**Exercise: setting the minimum direct gap of Y2O3 (P-3m1) by changing the shear strain between [0001] and [11-20]**

Using HSE06 in the unnamed code, we search for the shear strain between [0001] and [11-20] at which the minimum direct gap of Y2O3 (P-3m1) equals 5.93 eV within 0.01 eV. The structures used here come from an earlier relaxation with r2SCAN. The available runs cover 0, +1.8, +3.6 and +5.4 %, and no other settings.

The first run, at 0 %, gives 6.03 eV.

Our first run sat at the end of the range of settings, and its value came out too high. Only settings on one side remain, so we try +1.8 % next, which gives 6.02 eV.

That moved toward the target, but not far enough. The next run is further on, at +5.4 %, and gives 5.93 eV.

This lies within the tolerance of the target, so no further runs are needed.